**Picking a crystal with a given surface energy from films that contain tungsten**

Which of these 10 films that contain tungsten reaches a surface energy of 1.2 J/m² (within 0.1 J/m²)? We check one candidate after another with PBE calculations in Quantum ESPRESSO 7.5.

Earlier calculations give the mean nearest-neighbour distance for each candidate:

| candidate | crystal structure | film | mean nearest-neighbour distance (Å) |
|---|---|---|---|
| TaWN2(11-20) | P-6m2 | 8.7 Å | 2.13 |
| NbW2(010) | Cmmm | 4.5 Å | 2.63 |
| WMoSi2Ge2(010) | Cmmm | 16.2 Å | 2.60 |
| WMoSi4(100) | C2/m | 7.9 Å | 2.55 |
| TaW2(10-10) | P-3m1 | 11.8 Å | 2.67 |
| WMo(010) | Cmmm | 11.2 Å | 2.69 |
| AlWN2(11-20) | P3m1 | 9.0 Å | 1.89 |
| ReW4(100) | C2/m | 12.9 Å | 2.63 |
| WSBr(001) | F-43m | 10.1 Å | 2.49 |
| TiTaW2(010) | Cmm2 | 4.6 Å | 2.65 |

For films that contain tungsten, earlier results suggest that the mean nearest-neighbour distance and the surface energy tend to rise together: a larger mean nearest-neighbour distance mostly means a higher surface energy. That guides which candidate to try.

1. We start with TaW2(10-10), which gives 3.4 J/m².
2. To bring the value down, we choose a crystal with a smaller mean nearest-neighbour distance, namely TaWN2(11-20) (2.13 Å). The result is 2.0 J/m².
3. That is too high, so we pick a crystal with a smaller mean nearest-neighbour distance next: AlWN2(11-20), whose mean nearest-neighbour distance is 1.89 Å. It gives 1.2 J/m².

This crystal meets the target of 1.2 J/m² within the tolerance, and the search ends.